Among 14 crystals of space group C2/m that contain oxygen, a crystal is sought whose band gap is 1.683 eV, to within 0.100 eV. For this purpose the band gap is calculated candidate by candidate with LDA using VASP 6.6.1.

Earlier calculations provide the formation energy for every candidate. These values are collected in the following table.

| candidate | formation energy (eV/atom) |
|---|---|
| Ba4TiSnO8 | -3.05 |
| MgZn3O4 | -2.00 |
| ZnSnO3 | -1.88 |
| TiO | -2.97 |
| Hf2SiGeO8 | -3.17 |
| Co2PdPtO4 | -1.19 |
| La2AlBiO6 | -3.07 |
| Ba4HfSnO8 | -3.14 |
| Ba4ZrSnO8 | -3.10 |
| Ir3MoO8 | -1.47 |
| SiGePb2O8 | -1.76 |
| Si3SnO8 | -2.79 |
| Zr2SiGeO8 | -3.08 |
| ScAlO3 | -3.62 |

The choice is guided by a trend seen in earlier results for crystals of space group C2/m that contain oxygen: among them, a higher formation energy mostly goes with a smaller band gap.

1. The calculation is first performed for ScAlO3, yielding a band gap of 3.947 eV.
2. This result is too high, so a crystal with a higher formation energy is taken next: Si3SnO8, with a formation energy of -2.79 eV/atom. It gives 3.593 eV.
3. To lower the result, a crystal with a higher formation energy is required, and SiGePb2O8, with -1.76 eV/atom, is selected. It gives 0.168 eV.
4. From a straight line through the two most recent results, a formation energy of about -2.22 eV/atom is expected to meet the target. The next candidate is MgZn3O4, whose formation energy of -2.00 eV/atom comes closest, and the result is 1.747 eV.

This crystal is therefore the one that was sought, and the search ends.